For AlCuO2 (R-3m), we search for the biaxial strain in the (0001) plane that brings the density to 5.22 g/cm³. A result within 0.01 g/cm³ counts as a match. The method is r2SCAN, and the program is VASP 6.6.1. Only the following settings are possible for the runs: -1.6, -0.8, 0, +0.8 and +1.6 %.

At 0 %, the first run gives 5.14 g/cm³. The result was too low, so the setting had to change. From physics, stretching a crystal usually lowers its density. This points to -0.8 %, which gave 5.22 g/cm³. That is close enough to the target of 5.22 g/cm³. The search stops here.